## Finding the pressure that sets the band gap of MgZnO2 (P-4m2)

We look for the pressure at which MgZnO2 (P-4m2) has a band gap of 2.14 eV, within 0.01 eV. The runs use PBEsol in VASP. The search is limited to 0, 4, 8 and 12 GPa. Runs at other settings are not possible.

A first calculation at 4 GPa returns 1.97 eV. That is too low. We need a second point to see the trend and choose 0 GPa. The result is 1.88 eV. A straight line through the last two runs reaches the target near 11.6 GPa. The closest available setting is 12 GPa, which gives 2.14 eV. The value is close enough. The search ends after three runs.